For AlGa2In3P6 (Pm), the goal is an effective electron mass of 0.119 mₑ within 0.009 mₑ, and PBEsol calculations in CP2K 2026.2 are used to find the pressure that achieves it. All structures had previously been relaxed with r2SCAN, a different method from the one used for the properties. Runs were possible at 0, 1.5, 3 and 6 GPa and at no other settings, which limits the question to these points.

The first run, at 0 GPa, gives 0.090 mₑ. With the first run at a limit of the range and its value too low, the search could move in one direction only. It turned next to 3 GPa, and the result was 0.124 mₑ. That is close enough to the target of 0.119 mₑ, and the search is complete after two runs.